**Which strain along [001] under uniaxial stress gives SrCaAl2O6 (P4/mmm) the wanted transverse strain**

For SrCaAl2O6 (P4/mmm), we vary the strain along [001] under uniaxial stress and calculate the transverse strain with PBE in Quantum ESPRESSO until it meets -0.21 %, within 0.04 %. For this question, the workflow performs runs at -1.5, -0.75, +0.75 and +1.5 % and at no intermediate setting.

The first run, at +1.5 %, gives -0.38 %.
The value so far is too low. Since a crystal that is stretched in one direction usually shrinks across it, the search moves to -0.75 %, which gives 0.19 %.
A straight line through the last two runs reaches the target at about +0.83 %. The nearest available setting is +0.75 %, which gives -0.19 %.
After three runs, the setting +0.75 % gives -0.19 % and so meets the target.